Search over biaxial strain in its plane for a target minimum direct gap of BiSbTe3 (single layer)

The aim is a minimum direct gap of 1.045 eV for BiSbTe3 (single layer), within 0.003 eV, and the biaxial strain in its plane needed for it is determined by calculation (PBE+D3(BJ), GPAW 26.7.0). All calculations were performed on structures previously relaxed with PBEsol. The runs are limited to -3, -1.5, 0, +1.5 and +3 %, and no other settings can be calculated.

A first run was made at −1.5 %, giving 1.036 eV.

The result is too low. Since one run does not show which way to go, a second run was made at −3 %, giving 1.044 eV.

The value is accepted, since it falls within the tolerance of the target. The search ends after two runs.